The aim is to find the strain along [111] under uniaxial stress that brings the minimum direct gap of NaI (rock salt) to 4.57 eV within 0.01 eV, using HSEsol calculations performed in VASP. The calculations used structures previously relaxed with PBEsol. The available runs are restricted to the settings -4.5, -3, -1.5 and 0 %.

At 0 %, the first run yields 4.64 eV. Because the initial run was made at the extreme setting and its value was too high, the search could continue in one direction only. At −3 % the value is 4.54 eV. Drawing a straight line through the two most recent results gives about −2.1 % for the target. The run at −1.5 %, the nearest available setting, gives 4.59 eV. No setting meets the tolerance. The target of 4.57 eV lies between the results for the neighbouring settings −3 % and −1.5 %, but neither is close enough. The nearer of the two is −1.5 %, with 4.59 eV. Linear interpolation between the two results reaches the target at about −2.1 %.